For InNi2 (P6_3/mmc), which pressure brings the lattice parameter c to 5.17 Å? We accept a result within 0.01 Å. Calculations are done with PBE, using VASP 6.6.1. Only 0, 2, 4 and 6 GPa can be used as settings.

At 0 GPa, the first run gives 5.26 Å. We try 4 GPa next, because the value is too high and pressure usually shortens the lattice parameters. The run gives 5.20 Å.

The linear estimate from the last two runs is about 6.0 GPa. We take 6 GPa, the closest available setting. The result is 5.18 Å. The tolerance is met, and no further run is needed.

The table lists all runs described above, in the order they were made.

| pressure (GPa) | c (Å) |
|---|---|
| 0 | 5.26 |
| 4 | 5.20 |
| 6 | 5.18 |